**Selecting among crystals that contain silicon by density**

The candidates are 12 crystals that contain silicon, and the target is a density of 2.1 g/cm³, within 0.3 g/cm³. Calculations with MACE-MPA-0 in MACE 0.3.16 treat them one at a time.

Each candidate comes with a known mean atomic mass, listed here.

```json
[
  {"candidate": "Si3GeO8", "structure": "Pmmm", "mean atomic mass (u)": 24},
  {"candidate": "SiCO4", "structure": "F-43m", "mean atomic mass (u)": 17},
  {"candidate": "ZrPd3Si2Ge2", "structure": "Pm", "mean atomic mass (u)": 76},
  {"candidate": "HfSi2SnO8", "structure": "Imm2", "mean atomic mass (u)": 40},
  {"candidate": "Si5GeN8", "structure": "F-43m", "mean atomic mass (u)": 23},
  {"candidate": "HfTaSi2", "structure": "Pmmm", "mean atomic mass (u)": 104},
  {"candidate": "GdCo2Si2", "structure": "I4/mmm", "mean atomic mass (u)": 66},
  {"candidate": "LiTbSi", "structure": "half-Heusler", "mean atomic mass (u)": 65},
  {"candidate": "TiCdSi2O7", "structure": "C2", "mean atomic mass (u)": 30},
  {"candidate": "Si4Ge4PbC", "structure": "Imm2", "mean atomic mass (u)": 62},
  {"candidate": "K6Si2O7", "structure": "P2_1/c", "mean atomic mass (u)": 27},
  {"candidate": "Co5Ir3Si8", "structure": "Cm", "mean atomic mass (u)": 69}
]
```

Within crystals that contain silicon, those with a higher mean atomic mass have mostly shown a higher density in earlier results, and the selection follows this rule. First, Co5Ir3Si8 is calculated, giving a density of 8.9 g/cm³. This is too high, so a crystal with a lower mean atomic mass is next: Si5GeN8, with 23 u. It gives 4.4 g/cm³. With the result above the target, the search moves to a lower mean atomic mass and takes SiCO4 (17 u), which gives 2.1 g/cm³. With this result the crystal sought is found, and no further candidates are examined.